# Finding the biaxial strain in the (100) plane that gives YCuSe2 (P2_1/c) a chosen effective electron mass

Using PBEsol in VASP, we look for the biaxial strain in the (100) plane that brings the effective electron mass of YCuSe2 (P2_1/c) to 0.244 mₑ, with a tolerance of 0.005 mₑ. The available settings are limited to -3, -1.5, 0, +1.5 and +3 %.

At +3 %, the first calculation yields 0.186 mₑ.

The value from the first run, made at one end of the range of settings, is too low. The remaining candidates all lie on one side of it. Taking +1.5 % next, we get 0.196 mₑ.

The last step went the right way but not far enough, so we go on to 0 %. It gives 0.215 mₑ.

The step was in the right direction, so we keep going and run at -1.5 %. The result is 0.242 mₑ.

The result falls within the tolerance, so the search is finished after four runs.